The aim is to identify, among 13 crystals that contain vanadium, one with a degree of spin polarisation near the Fermi level of 19.2 % (within 3.0 %), calculating candidates one after another with PBEsol in CP2K 2026.2.

The table that follows gives the mean atomic mass of each candidate, known in advance.

```
candidate                 mean atomic mass (u)
VPbO3 (cubic perovskite)                  61.2
VO2 (fluorite)                            27.6
VPbO4 (Cmmm)                              53.7
VPbSbN (P3m1)                             98.5
NbVO4 (P-4m2)                             34.6
ZrHfVSe6 (P3m1)                           88.3
V2Ge2Te5 (P-3m1)                          98.3
VFeAs2 (Pmn2_1)                           64.2
VNiAs2 (Pmn2_1)                           64.9
LaV2BiO6 (R32)                            54.6
HfVO4 (I-4m2)                             48.9
Mg4VN4 (P-43m)                            22.7
VCl2 (fluorite)                           40.6
```

The choice of candidates was guided by earlier results for crystals that contain vanadium, in which those with a higher mean atomic mass mostly show a lower degree of spin polarisation near the Fermi level.

1. First in line is VFeAs2, yielding 3.0 %.
2. Since the value is below the target, the next choice is VPbO4, whose mean atomic mass is lower at 53.7 u. The result is 33.3 %.
3. A linear estimate from the last two results places the target near a mean atomic mass of 58.6 u, so VPbO3, at 61.2 u the closest among those left, is calculated next. It yields 19.9 %.

This matches 19.2 % within the tolerance, and the search ends with this crystal.